Finding a crystal with a set Young's modulus among crystals of space group I-4m2

Among 10 crystals of space group I-4m2, the aim was a Young's modulus of 40.29 GPa to within 6.00 GPa. Each candidate was calculated in turn with PET-OMat-S in UPET 0.3.1. From earlier calculations, the candidates had the following values of mean nearest-neighbour distance:

```json
[
  {"candidate": "Al2TlP3", "mean nearest-neighbour distance (Å)": 2.43},
  {"candidate": "Ta4CN2", "mean nearest-neighbour distance (Å)": 2.19},
  {"candidate": "Al3P2N", "mean nearest-neighbour distance (Å)": 2.18},
  {"candidate": "Ga2TlP3", "mean nearest-neighbour distance (Å)": 2.44},
  {"candidate": "In2TlP3", "mean nearest-neighbour distance (Å)": 2.59},
  {"candidate": "Ti2Ru2CN", "mean nearest-neighbour distance (Å)": 2.05},
  {"candidate": "Hg3SeS2", "mean nearest-neighbour distance (Å)": 2.62},
  {"candidate": "NiPtGe", "mean nearest-neighbour distance (Å)": 2.48},
  {"candidate": "Ga2InP3", "mean nearest-neighbour distance (Å)": 2.43},
  {"candidate": "Ga2InAs2P", "mean nearest-neighbour distance (Å)": 2.49}
]
```

For crystals of space group I-4m2, a larger mean nearest-neighbour distance had mostly come with a lower Young's modulus in earlier results, so the search followed that trend.

1. For the first candidate, NiPtGe, the Young's modulus came out as 92.26 GPa.
2. The result was above the target, so In2TlP3 came next, at a larger mean nearest-neighbour distance of 2.59 Å. It gave 70.83 GPa.
3. Too high: the next choice was Hg3SeS2, whose mean nearest-neighbour distance was larger at 2.62 Å. The result was 43.15 GPa.

This crystal was the one sought, which ended the search.